# Search over strain along [0001] under uniaxial stress for a target band gap in BaTiO3 (R3m)

Using VASP 6.6.1 with PBE0, we look for the strain along [0001] under uniaxial stress at which the band gap of BaTiO3 (R3m) comes to 4.41 eV, to within 0.02 eV. Structures used here were relaxed beforehand with PBEsol. Runs are possible only at -4.5, -3, -1.5 and 0 %.

With 0 % as the starting point, the value is 4.54 eV.

Too high: that was the outcome of the first run, made at the end of the available range. With the search now confined to one side, −1.5 % is tried next and gives 4.42 eV.

This falls within the tolerance, so the search for 4.41 eV ends with two runs.